For Sc2GeTe3Se (Imm2), at which biaxial strain in the (100) plane does the volume per atom come to 29.418 Å³ within 0.100 Å³? This is settled by MACE-MPA-0 calculations in MACE. Only 0, +1.5, +3 and +4.5 % are on offer as run settings.

Starting at 0 %, the result is 28.647 Å³. Because stretching a crystal usually gives it more volume, and the current value is too low, +1.5 % is the setting to try next. It gives 29.374 Å³. That is near enough to 29.418 Å³. Search finished after two runs.